# Finding a crystal with a chosen density among crystals that contain carbon

Which of 10 crystals that contain carbon has a density of 2.3 g/cm³, within 0.3 g/cm³? We calculate the density with AM05 in VASP 6.6.1, one candidate after another.

The mean atomic mass of each candidate is already known and appears in the following table.

| candidate | structure | mean atomic mass (u) |
|---|---|---|
| In2Co6CN | Fm-3m | 60.9 |
| CaC2 | I4/mmm | 21.4 |
| TaNbC2 | P4/mmm | 74.5 |
| AlInFe6C2 | Fm-3m | 50.1 |
| Ti2TaC3 | P-3m1 | 52.1 |
| TiWC2 | R-3m | 63.9 |
| Ti2CN | P4/mmm | 30.4 |
| Sc2AlC2 | I4/mmm | 28.2 |
| Si4GeC3 | P-43m | 27.6 |
| TaVC2 | P4/mmm | 64.0 |

For crystals that contain carbon, earlier results link a higher mean atomic mass to a mostly higher density, and the search relies on this link.

Our first calculation, for Ti2TaC3, gives a density of 8.4 g/cm³. To bring the result down, we take a crystal with a lower mean atomic mass, namely CaC2 at 21.4 u. Its result is 2.3 g/cm³. With this value within the tolerance, the search has found its crystal after two runs.